The minimum direct gap of 13 crystals that contain antimony is to be calculated with rev-vdW-DF2 in VASP 6.6.1, one candidate at a time, until one meets 0.43 eV within 0.07 eV. For each candidate, the formation energy has already been calculated, and these values are collected in the following table.

```
candidate	structure	formation energy (eV/atom)
Sb2O3	Pccn	-1.4808
B2SbN3	P6_3/mcm	-0.4039
BiSb3Te2Se4	Cm	-0.2221
Pb2SbAsTe5	P3m1	-0.1903
YGeSb3Te7	P3m1	-0.3848
Ge2Sb2Se2S3	P3m1	-0.3147
ScSbTeSe2	P2/m	-0.8384
Sb2O3	P2_1/c	-1.4578
CuSn2SbF8	P4mm	-2.0332
Y2GeSb2Te7	P3m1	-0.6515
Ge2SbAsSe5	P3m1	-0.2182
GeBiSbSe4	Cm	-0.2895
Sb2TeSe2	R3m	-0.2337
```

The choice of candidates was guided by earlier results for crystals that contain antimony, in which a higher formation energy mostly came with a smaller minimum direct gap. We begin with Sb2O3 (Pccn), which gives 1.94 eV. The result is above the target, so GeBiSbSe4, with a higher formation energy of -0.2895 eV/atom, is calculated next and gives 0.35 eV. The straight line through the last two points reaches the target at a formation energy near -0.3494 eV/atom, and Ge2Sb2Se2S3, whose formation energy of -0.3147 eV/atom is closest among those left, yields 0.23 eV. The result for Ge2Sb2Se2S3 moved away from the target, against the rule of thumb, so the formation energy is not all that counts. The search continues. Since the result lies below the target, we turn to a crystal with a lower formation energy, namely YGeSb3Te7 (-0.3848 eV/atom), which yields 0.43 eV. Since this result lies within the tolerance, the crystal is the one sought, and no further candidates were needed.